Finding the biaxial strain in the (001) plane that gives SnS (Pnma) a specified in-plane stress

The task is to find the biaxial strain in the (001) plane at which the in-plane stress of SnS (Pnma) reaches -0.960 GPa, within 0.090 GPa. This is answered by calculations with MACE-MPA-0 in MACE. A run may be performed at each of the settings -3, -1.5, +1.5 and +3 %, but at no other setting.

The first run, at +1.5 %, gives 0.368 GPa. With the value too high, the choice of the next setting follows from physics: more stretching needs more tensile stress. The run at -1.5 % gives -0.453 GPa. The straight line through the two most recent results meets the target at roughly -3.4 %. At -3 %, the nearest setting available, the result is -1.020 GPa. The target is thus met within the tolerance, and the search concludes after three runs.